At which strain along [0001] under uniaxial stress does the volume per atom of Ti2CoNiO6 (R3) come to 10.300 Å³, within 0.009 Å³? We determine this with r2SCAN in the unnamed code. The available settings are 0, +1.2, +2.4 and +3.6 %, and no others.

The search begins at 0 %, where the result is 10.107 Å³. The value so far is too low. Since stretching a crystal usually gives it more volume, the next run moves to +1.2 %, which gives 10.169 Å³. Drawing a straight line through the last two results, we expect the target at about +3.7 %. The nearest setting, +3.6 %, yields 10.296 Å³. This lies within the tolerance of the target, so the search ends.